### What biaxial strain in its plane gives W2MoS6 (single layer) the wanted mean nearest-neighbour distance

Target for W2MoS6 (single layer): a mean nearest-neighbour distance of 2.4208 Å, within 0.0007 Å. I vary the biaxial strain in its plane and calculate each setting with PBE in CP2K. The settings available to me are -1, -0.5, 0, +0.5 and +1 %, and no others.

The first setting I try is 0 %. Result: 2.4163 Å. The last result is too low, and stretching a crystal usually moves its atoms apart. I therefore chose +1 % as the next setting. Result: 2.4230 Å. Drawing a straight line through the last two results, I expect the target near +0.67 %. I run the closest setting, +0.5 %, and get 2.4196 Å. Search finished with no setting inside the tolerance. +0.5 % and +1 % sit next to each other and their results enclose 2.4208 Å. The better of the two is +0.5 %, giving 2.4196 Å. A straight line through both results crosses 2.4208 Å at about +0.68 %.